### Bulk modulus across crystals that contain indium: looking for a match to the target

Using PBEsol in the unnamed code, the bulk modulus was calculated for one candidate at a time, to find which of 11 crystals that contain indium reaches 44 GPa, within 6 GPa.

Below, each candidate is listed with its mean nearest-neighbour distance as found in earlier calculations.

| candidate | mean nearest-neighbour distance (Å) |
|---|---|
| Sc2InCu3O6 (C2/m) | 1.894 |
| Cs2InAgBr3Cl3 (Cmcm) | 2.818 |
| Ga4In3Sb7 (R3m) | 2.693 |
| In3AgAs2Se2 (P-4m2) | 2.618 |
| YIn4N5 (C2/m) | 2.298 |
| In2O3 (P-3m1) | 2.157 |
| Hf2InPt2Sb (I-42d) | 2.723 |
| CsIn (Fd-3m) | 3.632 |
| ScInO3 (R3c) | 2.071 |
| In6Sb3As2P (P3m1) | 2.682 |
| Al3Ga2InAs2P4 (Cm) | 2.390 |

For crystals that contain indium, previous calculations suggest a simple rule: where the mean nearest-neighbour distance is larger, the bulk modulus is mostly lower. The next candidate is picked accordingly.

The search begins with CsIn, which gives 17 GPa. That is too low, so a crystal with a smaller mean nearest-neighbour distance comes next: Cs2InAgBr3Cl3, with a mean nearest-neighbour distance of 2.818 Å. It gives 25 GPa. Since the value is too low, the next candidate should have a smaller mean nearest-neighbour distance. That is In6Sb3As2P, at 2.682 Å, and it yields 49 GPa. So this is the crystal we were after, and no further candidates need checking.